We search for the biaxial strain in the (010) plane at which the mean nearest-neighbour distance of Co3Ir2Si10 (R-3m) reaches 2.2790 Å within 0.0010 Å, using r2SCAN calculations in the unnamed plane-wave code. The available settings are limited to -2.4, -1.6, -0.8 and 0 %.

The search begins at -2.4 %, which gives 2.2695 Å. We know that stretching a crystal usually moves its atoms apart. As the present value is too low, the search continues with -1.6 % and obtains 2.2792 Å. The result meets the target of 2.2790 Å within the tolerance, so the search stops after two runs. Interpolation between the runs gives about -1.616 % as the setting for exactly 2.2790 Å.